This entry tracks a search over biaxial strain in the (10-10) plane for K3CO3F (R-3c). The target is a volume per atom of 16.79 Å³ within 0.04 Å³, and each run uses MACE-MPA-0 in MACE. We can run at -2, -1, 0, +1 and +2 %, with nothing in between.

A first run is made at 0 % and gives 17.12 Å³. With the value too high and the fact that stretching a crystal usually gives it more volume, -2 % is the next setting to run. It yields 16.78 Å³. Close enough to 16.79 Å³. Done after two runs. Between the runs, interpolation places the exact target of 16.79 Å³ at about -1.94 %.